Using PBE in VASP, we determine at which pressure the change in volume per atom of SrGeO3 (R32) comes to -11.7 %, within 0.4 %. Keep in mind that runs exist only for 5, 10, 15 and 20 GPa, so the answer must be one of these settings.

The search starts at 15 GPa, and the value there is -9.5 %.

That lies too high. To learn which way the value moves, a second run is made at 20 GPa. It gives -11.9 %.

This is within the tolerance, so the search ends here.